This search covers 11 yttrium-doped crystals. The goal is a change in volume per atom of 3.047 %, within 0.200 %. Candidates are calculated one at a time with PBEsol in the unnamed code.

Earlier calculations give the distance to the site's neighbours of every candidate. These values are listed below.

```
candidate,crystal structure,defect,mean distance to neighbours (Å)
Sc6TeO12,R-3,"Y-doped, cell of 38 atoms",2.237
Sc4Zn2CuIr,R-3m,"Y-doped, cell of 32 atoms",2.903
Hf2AgSb3,P-4m2,"Y-doped, cell of 24 atoms",3.093
Mg2Zn3CdO6,Cm,"Y-doped, cell of 36 atoms",2.128
Sr2GeO4,Ama2,"Y-doped, cell of 28 atoms",2.198
MgZn2O3,Cm,"Y-doped, cell of 36 atoms",2.137
TiSnPb2O6,P4mm,"Y-doped, cell of 40 atoms",2.231
SrSc2O4,Cmcm,"Y-doped, cell of 42 atoms",2.354
SrHfP2,R-3m,"Y-doped, cell of 28 atoms",2.863
SrNb3O6,R3m,"Y-doped, cell of 70 atoms",2.573
Th3Na,Cu3Au type,"Y-doped, cell of 32 atoms",3.497
```

Earlier data on yttrium-doped crystals help here. In these, the change in volume per atom is mostly smaller where the distance to the site's neighbours is larger. This tells us which candidate to try.

The first calculation is for Y-doped SrHfP2. It gives -1.892 %. This is too low. So we pick a crystal with a smaller distance to the site's neighbours: Y-doped Mg2Zn3CdO6, with 2.128 Å. It gives 3.008 %. This crystal meets the tolerance. The search ends after two runs.